Among 13 crystals that contain zirconium, which has a mean nearest-neighbour distance of 2.1602 Å? We accept a deviation of 0.0100 Å. The mean nearest-neighbour distance comes from vdW-DF2 calculations in SIESTA 5.4.2, one candidate at a time.

We already have the mean atomic mass for all candidates. The table lists it.

```
candidate            mean atomic mass (u)
Zr8O13 (R-3)                        44.66
Ba3Zr2SnO9 (P4/mmm)                 57.14
Sr2ZrTiO6 (Pmna)                    41.03
SrZrO3 (Cm)                         45.37
ZrTaC2 (R-3m)                       74.05
Sr2ZrHfO6 (Pmna)                    54.09
CaZrO3 (Cm)                         35.86
ZrHfPb2O6 (Cm)                      78.01
MgZrO3 (Cm)                         32.71
Sr2ZrRuO6 (Pmna)                    46.35
ZrTiPb2O6 (Cm)                      64.95
Zr2HfTiSi4 (Pm)                     65.14
Zr2HfGeO8 (Cm)                      46.80
```

In crystals that contain zirconium, a higher mean atomic mass tends to come with a larger mean nearest-neighbour distance. Earlier results show this, and it steers the next pick.

1. The first calculation, for MgZrO3, gives a mean nearest-neighbour distance of 2.0631 Å.
2. The result falls short of the target, so a higher mean atomic mass is needed. Sr2ZrTiO6 has 41.03 u and gives 2.1565 Å.

This is the crystal we looked for.